Which of 16 crystals that contain selenium has a mean nearest-neighbour distance of 2.47 Å, within 0.02 Å? To answer this, we calculate the mean nearest-neighbour distance with r2SCAN0 in VASP 6.6.1, one candidate at a time.

The mean atomic mass is already known for every candidate and is listed in the table below.

```
candidate	mean atomic mass (u)
Au2HgSiSe4 (I-42m)	117.3
ZnAg2GeSe2S2 (Fmm2)	72.0
Li2HgSiSe4 (I-42m)	69.8
InAgSe2 (I-42d)	95.2
In2CuAgSe4 (I-4)	89.6
ScRhSe (half-Heusler)	75.6
InCuSe2 (I-42d)	84.1
Cu2Se (Pn-3m)	68.7
CdSe (wurtzite)	95.7
Cu2HgSiSe4 (I-42m)	84.0
ZnCu2GeSe2S2 (Fmm2)	60.9
GaAgSe2 (P-4m2)	83.9
Hg2SeS (P-4m2)	128.1
CdHg2Se3 (Cmc2_1)	125.1
TlCu2BSe4 (I-4)	82.3
CuBSe2 (I-42d)	58.1
```

In earlier results for crystals that contain selenium, the mean atomic mass and the mean nearest-neighbour distance have mostly risen together, so that a higher mean atomic mass usually means a larger mean nearest-neighbour distance. We follow this pattern when choosing the next candidate. For the first candidate, Cu2HgSiSe4, the mean nearest-neighbour distance is 2.36 Å. Below the target: a higher mean atomic mass is needed, and CdSe, at 95.7 u, gives 2.64 Å. A straight line through the last two results puts the target at a mean atomic mass of about 88.6 u. Of the remaining candidates, In2CuAgSe4 comes nearest, with 89.6 u, and gives 2.52 Å. A linear estimate from the two most recent results suggests a mean atomic mass of roughly 87.1 u. The closest candidate left is InCuSe2, at 84.1 u, which yields 2.48 Å. This matches the target within the tolerance, so this crystal is the one we were looking for.